Which of 11 antimony-doped crystals has a change in volume per atom of 3.38 % within 0.10 %? To answer this, the change in volume per atom was calculated candidate by candidate using PBE in VASP 6.6.1. The distance to the site's neighbours of each candidate, taken from earlier calculations, is listed below.

```
candidate,crystal structure,defect,mean distance to neighbours (Å)
MgHgSe2,P-4m2,"Sb-doped, cell of 32 atoms",2.77
HfSiC2,R3m,"Sb-doped, +2.25% biaxial strain in the (0001) plane, cell of 28 atoms",2.23
Li6LaYBi4,P2/m,"Sb-doped, cell of 24 atoms",3.08
Ga3InP4,R3m,"Sb-doped, cell of 32 atoms",2.59
Ge3N4,Fd-3m,"Sb-doped, cell of 28 atoms",2.08
Zn2GeSnO6,R3,"Sb-doped, cell of 40 atoms",2.03
K2Te,Immm,"Sb-doped, +1% biaxial strain in the (110) plane, cell of 24 atoms",3.62
ZnGeO3,R-3,"Sb-doped, cell of 40 atoms",2.06
Si2GeC,Cm,"Sb-doped, cell of 32 atoms",2.52
CuAsS,Pnma,"Sb-doped, cell of 24 atoms",2.61
SiGe3,Cm,"Sb-doped, cell of 32 atoms",2.64
```

For antimony-doped crystals, earlier results indicate that the change in volume per atom tends to be smaller when the distance to the site's neighbours is larger. This was used to select the next candidate.

Starting with Sb-doped HfSiC2, the change in volume per atom comes out as 1.59 %. Too low. Moving to a smaller distance to the site's neighbours, the next candidate is Sb-doped Zn2GeSnO6 (2.03 Å), which yields 3.29 %. This crystal is the one sought, and the search ends after two runs.